## Finding the pressure at which Sr2HfTiO6 (P4/mmm) reaches a target band gap

This section determines which pressure brings the band gap of Sr2HfTiO6 (P4/mmm) to 1.914 eV within 0.007 eV, using PBE in GPAW. Calculations are available only at 0, 3, 6 and 9 GPa.

The search starts at 9 GPa, where the result is 1.960 eV. A value that is too high at the extreme setting of the range leaves only one direction open. The search continued with 3 GPa and obtained 1.872 eV. From a linear estimate through the last two points, the target lies at about 5.9 GPa. The next run therefore uses 6 GPa and gives 1.918 eV. The value falls within the tolerance, which ends the search after three runs.

For reference, the runs described above are listed below in the sequence in which they were made.

```
pressure (GPa)  band gap (eV)
9                       1.960
3                       1.872
6                       1.918
```